Using rev-vdW-DF2 in VASP 6.6.1, the uniaxial stress of PtSeS (P3m1) is calculated at several values of the strain along [11-20] under uniaxial stress until it comes to -1.34 GPa, within 0.10 GPa. Only the following settings can be run: -1, -0.5, +0.5 and +1 %.

Starting at -0.5 %, the value comes out as -0.64 GPa. Current value: too high. Because more stretching needs more tensile stress, the search moves toward -1 %. Result: -1.28 GPa. The result falls within the tolerance. No further runs are needed.